**Band gap of GaN (wurtzite) as a function of share of Ga replaced by Al**

The aim is to find the share of Ga replaced by Al for which GaN (wurtzite) has a band gap of 4.337 eV, with a tolerance of 0.100 eV. Each run is a calculation with r2SCAN in GPAW. Results can be looked up for the settings 0, 16.7, 50, 83.3 and 100 %, but not for any intermediate setting.

At 50 %, the first run gives 3.558 eV. The result is below the target. A single run does not tell us the direction, so a second one follows at 83.3 %, giving 4.402 eV. That is close enough to the target of 4.337 eV, and the search ends after two runs.